**Finding a crystal with a given surface energy among films that contain aluminium**

I wanted to find which of 9 films that contain aluminium has a surface energy of 1.8 J/m², within 0.1 J/m², calculating the surface energy for one candidate at a time with MACE-MPA-0+D3(BJ) in MACE. Earlier calculations provide the mean nearest-neighbour distance for all candidates. I list them here.

\begin{tabular}{lrrr}
\hline
candidate & crystal structure & film & mean nearest-neighbour distance (Å) \\
\hline
AlSb(110) & zinc blende & 8.7 Å & 2.6488 \\
TaAlO4(100) & C2/m & 11.6 Å & 1.8697 \\
Al2GaN3(010) & Imm2 & 18.7 Å & 1.8811 \\
YScAlN3(11-20) & P3m1 & 9.5 Å & 2.0455 \\
AlIn5N6(10-10) & P31m & 5.2 Å & 2.0329 \\
AlInP2(11-20) & R3m & 10.1 Å & 2.3863 \\
Al4GaSb4P(11-20) & R3m & 8.5 Å & 2.5483 \\
Al4SbAs3(010) & Cm & 4.1 Å & 2.4539 \\
Hf2AlPt2Sb(110) & I-42d & 6.6 Å & 2.6261 \\
\hline
\end{tabular}

Among films that contain aluminium, earlier results indicate that a larger mean nearest-neighbour distance usually comes with a lower surface energy. This tells me which candidate to try.

1. I began with AlInP2(11-20), whose surface energy I calculated as 0.9 J/m².
2. Since the value falls short of the target, I took AlIn5N6(10-10), whose mean nearest-neighbour distance is smaller at 2.0329 Å. The result was 1.8 J/m².

That matches the target of 1.8 J/m² within the tolerance, so this is the crystal I was after.